### Bulk modulus among crystals of three elements

This section looks for a bulk modulus of 78.7 GPa, to within 6.0 GPa, among 11 crystals of three elements. The bulk modulus of each candidate is computed separately with PET-OMAD-S+D3(BJ) in UPET.

The table below lists the volume per atom of each candidate from earlier calculations.

```
candidate            volume per atom (Å³)
In5BiSb4 (R3m)                       34.0
Si2SnC3 (P3m1)                       11.9
LaOF (half-Heusler)                  15.8
AlGa4Sb5 (R3m)                       27.6
CdZnS2 (P3m1)                        21.3
Al2AsP (P-4m2)                       21.1
ZnHg2Te3 (Imm2)                      31.0
TiSiC2 (P6_3mc)                      11.4
BiPS4 (I-4)                          21.7
Y5InN6 (C2/m)                        13.7
AlGeP (P3m1)                         20.7
```

Earlier results for crystals of three elements show that those with a larger volume per atom mostly have a lower bulk modulus. This trend guides the choice of candidates. For the first candidate, BiPS4, the bulk modulus comes out as 44.0 GPa. This is too low, so a crystal with a smaller volume per atom is next: LaOF, with a volume per atom of 15.8 Å³. It gives 216.6 GPa. A linear estimate from the last two results places the target near a volume per atom of 20.5 Å³. The closest remaining candidate is AlGeP, at 20.7 Å³, with 79.9 GPa. This crystal meets the target of 78.7 GPa within the tolerance, and the search stops.